Finding the biaxial strain in the (001) plane at which the volume per atom of CdSe (zinc blende) is 28.78 Å³, within 0.02 Å³, took several vdW-DF-cx calculations in VASP 6.6.1, which I describe below. Runs are possible only at -1.6, -0.8, 0, +0.8 and +1.6 %, so that is the set of settings to choose from.

The first run, at +0.8 %, gave 28.68 Å³.

The value so far was too low, and since stretching a crystal usually gives it more volume, the next setting had to lie on the side that corrects this. I chose +1.6 %, which gave 28.77 Å³.

Since this lies within the tolerance, the search was complete after two runs.